A survey of crystals of space group P1 that contain sulfur for a chosen band gap

We seek, among 12 crystals of space group P1 that contain sulfur, a crystal whose band gap equals 0.7 eV to within 0.1 eV, calculating the band gap of each candidate in turn with VASP 6.6.1 using PBEsol.

Listed below is the known mean atomic mass of each candidate crystal.

```json
[
  {"candidate": "Li6Sb2Se5S", "mean atomic mass (u)": 50.86},
  {"candidate": "Ga2HgS4", "mean atomic mass (u)": 66.90},
  {"candidate": "Zn2CdHg2PbS6", "mean atomic mass (u)": 86.99},
  {"candidate": "Ge2SnS2O4", "mean atomic mass (u)": 43.57},
  {"candidate": "ZnBe2Cd3S6", "mean atomic mass (u)": 51.08},
  {"candidate": "Al2Cu2TeSeS2", "mean atomic mass (u)": 56.47},
  {"candidate": "Zn2CdSe2S", "mean atomic mass (u)": 72.20},
  {"candidate": "SiSnSe2S2", "mean atomic mass (u)": 61.48},
  {"candidate": "Ba2Se3S", "mean atomic mass (u)": 90.61},
  {"candidate": "Fe4Sb3AsS4", "mean atomic mass (u)": 65.99},
  {"candidate": "Pt8SeS7", "mean atomic mass (u)": 116.50},
  {"candidate": "La8SeS7O4", "mean atomic mass (u)": 73.93}
]
```

Earlier results for crystals of space group P1 that contain sulfur show that those with a higher mean atomic mass mostly have a smaller band gap, and this trend guided the choice of candidates.

Beginning with Zn2CdSe2S, one obtains a band gap of 1.1 eV.

Because the last value is too high, Zn2CdHg2PbS6 is chosen next for its higher mean atomic mass of 86.99 u, yielding 0.7 eV.

As this result meets the target within the tolerance, this crystal is the one being looked for, and the search was complete after two runs.